The aim is to find, among 10 films that contain silicon, one with a work function of 3.9 eV (tolerance 0.1 eV). Each candidate is calculated in turn with r2SCAN in the unnamed plane-wave code. The mean nearest-neighbour distance of each candidate is known from earlier calculations and listed below.

<table>
<tr><th>candidate</th><th>crystal structure</th><th>film</th><th>mean nearest-neighbour distance (Å)</th></tr>
<tr><td>Co2Ir7Ru5Si14(110)</td><td>–</td><td>15 Å, Co at the surface</td><td>2.44</td></tr>
<tr><td>BaPdSiGe2(100)</td><td>I4mm</td><td>9.0 Å</td><td>2.68</td></tr>
<tr><td>Ti3MoSi2C6(100)</td><td>C2</td><td>9.7 Å</td><td>1.90</td></tr>
<tr><td>YNi2Si2(100)</td><td>I4/mmm</td><td>3.9 Å</td><td>2.34</td></tr>
<tr><td>Co2PtIrSi4(010)</td><td>–</td><td>12 Å, Ir at the surface</td><td>2.27</td></tr>
<tr><td>NbMo3Si2Ge2(100)</td><td>–</td><td>10 Å, Nb at the surface</td><td>2.52</td></tr>
<tr><td>TaWSi4(010)</td><td>Cmmm</td><td>15.9 Å</td><td>2.57</td></tr>
<tr><td>LaAlSi2(11-20)</td><td>P-3m1</td><td>10.4 Å</td><td>2.61</td></tr>
<tr><td>HfTiSi4(110)</td><td>F222</td><td>8.4 Å</td><td>2.51</td></tr>
<tr><td>ScNbSi2(010)</td><td>Pmc2_1</td><td>10.4 Å</td><td>2.52</td></tr>
</table>

Following earlier results for films that contain silicon, in which a larger mean nearest-neighbour distance mostly came with a smaller work function, the choice is made accordingly.

For YNi2Si2(100), the first candidate, the result is 4.3 eV. Above the target, hence NbMo3Si2Ge2(100) next, whose mean nearest-neighbour distance of 2.52 Å is larger. Result: 3.9 eV. NbMo3Si2Ge2(100) reaches 3.9 eV, which meets the target.